The pressure is sought at which Cs2TeCl6 (Fm-3m) has a density of 3.71 g/cm³ (tolerance 0.05 g/cm³). Runs are done with PBEsol in the unnamed code. The available settings are limited to 0, 1, 2 and 3 GPa, and no runs are possible in between.

At 1 GPa, the first calculation yields 3.80 g/cm³. The result so far is too high, and pressure raises the density. On that basis the search continues with 0 GPa, which returns 3.54 g/cm³. The target of 3.71 g/cm³ lies between the results for 0 GPa and 1 GPa, which are neighbouring settings, but neither result falls within tolerance. The closest is 1 GPa, at 3.80 g/cm³. Linear interpolation between the two reaches the target at about 0.7 GPa. The search ends without a matching setting.